# Screening crystals of three elements by effective hole mass

Our aim is a crystal with an effective hole mass of 3.006 mₑ, within 0.100 mₑ, among 9 crystals of three elements. We calculate candidates one after the other with r2SCAN in VASP. The table shows the minimum direct gap of every candidate, taken from earlier calculations.

| candidate | structure | minimum direct gap (eV) |
|---|---|---|
| Ge4SnTe5 | Cm | 0.636 |
| NaMgBi | P4/nmm | 0.781 |
| Cd2As3I | C2/c | 1.486 |
| Na4SeS | Amm2 | 2.188 |
| YNbO4 | I-4m2 | 2.828 |
| Al6GaP7 | Cm | 2.234 |
| MgZnO2 | P-4m2 | 2.509 |
| CuRhO2 | R-3m | 1.438 |
| LiAlO2 | Pna2_1 | 6.072 |

The search relies on earlier results for crystals of three elements, in which a larger minimum direct gap mostly comes with a larger effective hole mass. The search begins with Ge4SnTe5. Its effective hole mass is 0.166 mₑ. Too low. We therefore turn to LiAlO2, whose minimum direct gap is larger at 6.072 eV, and obtain 2.969 mₑ. With this result the crystal matches 3.006 mₑ, and the search stops after two runs.